The question was which strain along [110] under uniaxial stress gave ZnCu2GeS4 (I-4) a mean nearest-neighbour distance of 2.2676 Å, within 0.0006 Å. It was answered with calculations using r2SCAN in VASP 6.6.1. The set of settings at which runs could be made was restricted to -3, -2, -1 and 0 %.

The first run, at 0 %, gave 2.2728 Å. Because stretching a crystal usually moves its atoms apart, a result that was too high indicated which side to search next. The workflow ran -1 % and obtained 2.2694 Å. The last step had gone the right way but not far enough, so the next run was made at -2 %, further on. It gave 2.2664 Å. The search ended without a setting that met the tolerance. The target of 2.2676 Å lay between the results for the neighbouring settings -2 % and -1 %, but neither was close enough. The closer of the two was -2 %, with 2.2664 Å. A straight line between the two results reached the target at about -1.6 %.